The aim is to find the share of Ag replaced by Na at which the refractive index at 589 nm of AlAg2BS4 (I-4) reaches 2.12, within 0.02. This is determined by calculations with PBEsol (shifted to the DSH gap) in VASP 6.6.1. Calculations are available only at the following settings: 0, 25, 50, 75 and 100 %.

Run 1 is made at 25 % and gives 2.43. The value is too high. One run does not indicate the direction, so a second run follows at 75 %, giving 2.22.

The linear estimate from the last two runs is about 99 %. The run is made at 100 %, the nearest available setting, and gives 2.13. This meets the target within the tolerance. In total, three runs were needed.